Screening crystals that contain indium for a target effective hole mass

This search looks for a crystal with an effective hole mass of 0.95 mₑ, within 0.07 mₑ, among 12 crystals that contain indium. Each candidate is calculated separately with vdW-DF-cx as implemented in SIESTA 5.4.2. The minimum direct gap of each candidate is known from earlier calculations and is listed below.

| candidate | structure | minimum direct gap (eV) |
|---|---|---|
| Al2GaInN4 | P-42m | 1.960 |
| YSc6InN8 | Cmmm | 0.390 |
| InBiO3 | C2/m | 1.698 |
| Sc2GaInSe6 | R3 | 1.059 |
| AlInO3 | R-3c | 2.000 |
| AlInAs2 | R3m | 0.493 |
| InAlSb2 | P-4m2 | 0.429 |
| InAlSb2 | R3m | 0.339 |
| Sc2AlInN4 | P4/mmm | 0.830 |
| GaIn3Se3S | P3m1 | 0.328 |
| ScInO3 | C2/m | 2.753 |
| GaInS2 | P-6m2 | 0.994 |

The selection relies on a trend seen in earlier results for crystals that contain indium: a larger minimum direct gap mostly accompanies a larger effective hole mass. ScInO3 is calculated first. Its effective hole mass is 2.55 mₑ. Since the value exceeds the target, the search moves to a smaller minimum direct gap and takes Sc2GaInSe6 (1.059 eV). Its result is 0.79 mₑ. As the result lies below the target, InBiO3 is chosen next for its larger minimum direct gap of 1.698 eV. It yields 0.94 mₑ. This meets the target within the tolerance, and the crystal sought is thus identified.